We look for the biaxial strain in the (001) plane that brings the strain normal to the plane of BAsO4 (I-4) to -2.5 %, with a tolerance of 0.3 %, using PBEsol calculations in Quantum ESPRESSO. The set of available settings is limited to -3, -1.5, +1.5 and +3 %.

We start at -1.5 %, which gives 1.3 %. Our value is too high. It is known that a crystal that is stretched in a plane usually gets thinner across it, so the search continues with +1.5 %. This gives -1.2 %. A straight line through the last two runs reaches the target at about +3.1 %. The nearest available setting is +3 %, which gives -2.5 %. That is within the tolerance, so the search finishes after three runs.